Volume per atom of ZnCdSe2 (R3m) as a function of share of Se replaced by Te

For ZnCdSe2 (R3m), which share of Se replaced by Te gives a volume per atom of 26.768 Å³, within 0.300 Å³? Each run is a PET-OMAD-S calculation in UPET. The calculations can be done at 0, 25, 50, 75 and 100 % and at no other setting.

The first run is at 50 %. It gives 28.035 Å³. This is too high. One run does not show the direction. A second run at 100 % gives 31.074 Å³. From the last two runs, a straight line puts the target at about 29 %. At 25 % the value is 26.615 Å³. The tolerance is met. The search stops here.